For Ti3SbO2 (P-3m1), which pressure gives a volume per atom of 12.094 Å³? Within 0.040 Å³ is close enough. Calculations with r2SCAN in the unnamed code will tell. Bear in mind that the runs are limited to 0, 3, 6, 9 and 12 GPa.

At 0 GPa, the starting point, the value is 12.851 Å³. So far the value is too high. Since pressure lowers the volume per atom, the search moves to 6 GPa. The result is 12.434 Å³.

Fit a straight line to the last two points. It meets the target at about 10.9 GPa. So the next run is at 12 GPa, the nearest setting, and gives 12.080 Å³. This is within the tolerance, so the search ends.

All of these runs are collected in the following table. They appear in the order they were carried out.

| pressure (GPa) | volume per atom (Å³) |
|---|---|
| 0 | 12.851 |
| 6 | 12.434 |
| 12 | 12.080 |